Among 13 crystals of three elements, we seek one whose formation energy is −0.67 eV/atom, to within 0.10 eV/atom. Runs in MACE 0.3.16 with MACE-MPA-0 give the formation energy candidate by candidate. Earlier calculations give the mean nearest-neighbour distance of each candidate:

| candidate | structure | mean nearest-neighbour distance (Å) |
|---|---|---|
| MnFeSi4 | I422 | 2.4294 |
| YNbO4 | I4_1/a | 1.9779 |
| LaNi2Si | R-3m | 2.5114 |
| NiPdSi | P-62m | 2.3690 |
| Hf4TiC5 | Immm | 2.2814 |
| Co3Ni3Mo2 | Pmmm | 2.5198 |
| ZrTi3O8 | I-42m | 1.9033 |
| TaNiSi | half-Heusler | 2.4400 |
| YAl3N4 | Cm | 1.9463 |
| Ca3GeS | Pnma | 2.8099 |
| Zn6SnO7 | Imm2 | 2.0311 |
| Co2WMo | Cmmm | 2.6318 |
| Al7Si7Ge2 | P3m1 | 2.4384 |

In crystals of three elements, a larger mean nearest-neighbour distance usually comes with a higher formation energy, according to earlier results. The search relies on this.

The first calculation treats Co2WMo and yields 0.06 eV/atom. The value is too high. Next comes TaNiSi, with a smaller mean nearest-neighbour distance of 2.4400 Å, and it gives −0.36 eV/atom. The linear estimate from the last two results is a mean nearest-neighbour distance of about 2.2984 Å. The nearest remaining candidate is Hf4TiC5, at 2.2814 Å, which gives −0.97 eV/atom. A linear estimate points to a mean nearest-neighbour distance of roughly 2.3594 Å. The closest remaining candidate is NiPdSi, with 2.3690 Å. It yields −0.62 eV/atom. That is within the tolerance, so this crystal is the one sought. The search stops here.